The search covers 12 crystals that contain aluminium. The goal is a minimum direct gap of 1.2 eV, within 0.1 eV. Each candidate is calculated in turn with PBE in GPAW. The crystal structures used here were relaxed beforehand with PBEsol. For all candidates the mean atomic mass is known in advance.

```
candidate   structure  mean atomic mass (u)
AlSbP2             Cm                  52.7
AlInO3       P6_3/mmc                  38.0
AlGaInAs3          Cm                  72.7
AlInO3           R-3c                  38.0
GaAlN2         P4/mmm                  31.2
Al7SbAs2P4         Cm                  41.7
ScAl2N3         I-4m2                  23.5
ScAlGaN3           Cm                  30.6
AlBSbP           P3m1                  47.6
Mg2AlTlI8        Cmmm                 107.9
Al2GaAs3         P3m1                  58.1
YAlGaN3          Imm2                  37.9
```

In crystals that contain aluminium, mean atomic mass and minimum direct gap mostly move in opposite directions, according to earlier results. So a higher mean atomic mass points to a smaller minimum direct gap. This guides the choice.

The search starts with GaAlN2, whose minimum direct gap is 2.2 eV. This is above the target. A candidate with a higher mean atomic mass is needed, and Al2GaAs3 (58.1 u) is chosen. It gives 1.2 eV. Its value meets the target of 1.2 eV. This is the crystal that was looked for.